Search among crystals that contain lead for a specified Young's modulus

Among 12 crystals that contain lead, a crystal with a Young's modulus of 83.1 GPa (tolerance 6.0 GPa) is sought. Candidates are calculated one after the other with PBEsol using VASP. Values of the formation energy are available for all candidates from earlier calculations. They are set out in the following table.

```
candidate           formation energy (eV/atom)
GePbTeSe (R3m)                         -0.2893
Li2InPb (Heusler)                      -0.2962
Pb4TeSe3 (Cmmm)                        -0.4869
SiPb (zinc blende)                      0.4558
MgPb2SeS2 (P-3m1)                      -0.7888
CdPb3Te4 (R-3m)                        -0.3417
SrSn2PbO6 (Pmm2)                       -1.9317
Hg3PbSe4 (P-43m)                       -0.1894
Ba2SnPbO6 (Fm-3m)                      -2.0636
CaZr2PbO6 (Amm2)                       -2.9545
SrTi2PbO6 (Pmm2)                       -2.8481
SnPb4Te5 (I4/mmm)                      -0.3554
```

Among crystals that contain lead, those with a higher formation energy have mostly been found to have a lower Young's modulus. The choice is guided accordingly.

The first candidate is SrSn2PbO6, and its Young's modulus comes out as 199.2 GPa. As the value lies above the target, Hg3PbSe4 is selected, having a higher formation energy of -0.1894 eV/atom. It gives 17.2 GPa. A straight line through the last two results puts the target at a formation energy of about -0.8203 eV/atom. Of the candidates left, MgPb2SeS2 comes nearest, at -0.7888 eV/atom. It gives 79.4 GPa. The crystal looked for is thus identified, its result matching the target of 83.1 GPa.